## Finding the pressure that gives CsLaTi2S6 (P-6m2) a prescribed lattice parameter a

The lattice parameter a of CsLaTi2S6 (P-6m2) is to be brought to 6.5664 Å, with a tolerance of 0.0080 Å, by varying the pressure. All values are obtained from PBEsol calculations in GPAW. It is assumed that runs are possible at 0, 1.5, 3 and 4.5 GPa and at no other settings.

The search is begun at 4.5 GPa, where 6.4183 Å is found. It is known that pressure usually shortens the lattice parameters. With the current value too low, the setting is therefore moved to 1.5 GPa, and 6.5122 Å is obtained. If the last two points are joined by a straight line, the target is met at roughly −0.2 GPa. At 0 GPa, the nearest setting that can be used, the result is 6.5690 Å. Since this lies within the tolerance, no further run is needed.